Dependence of the volume per atom of Re (hcp) on share of Re replaced by Os

The aim is to find the share of Re replaced by Os at which the volume per atom of Re (hcp) reaches 14.36 Å³, within 0.03 Å³. This is determined by calculations with r2SCAN in VASP. Calculations can be carried out only at the following settings: 0, 12.5, 50, 87.5 and 100 %.

Starting at 12.5 %, the calculation gives 14.61 Å³. With the value too high and the trend unknown, the next run is placed at 87.5 %, giving 14.11 Å³.

The straight line through the two most recent points crosses the target at about 50 %. A run at 50 %, the nearest available setting, gives 14.34 Å³. This result lies within the tolerance, and the search ended.